At which biaxial strain in the (0001) plane does the minimum direct gap of Ga4Br7 (R-3m) come to 1.933 eV, within 0.008 eV? This is determined from PBEsol calculations carried out in GPAW. The set of settings at which runs are possible is limited to -0.75, 0, +0.75 and +1.5 %.

Starting at 0 %, the calculation returns 1.883 eV. The first result lies below the target, but the direction in which to proceed cannot be inferred from one run. At +1.5 %, the value is 1.784 eV. The straight line through the two most recent results meets the target at roughly −0.76 %. At −0.75 %, the nearest setting that can be used, the calculation gives 1.937 eV. The result is within the tolerance, so the search is complete after three runs.